For NiPdGe2 (P2_1/m), we search for the biaxial strain in the (010) plane that gives a volume per atom of 14.51 Å³ within 0.01 Å³, using PET-OMAD-S in UPET. The data set contains runs at 0, +1.5, +3 and +4.5 % only.

At +3 %, the first calculation yields 14.68 Å³.

The current value is too high, and stretching a crystal usually gives it more volume. The search therefore continues with 0 %, where it finds 14.51 Å³. This value falls within the tolerance of the target, so the search ends here after two runs.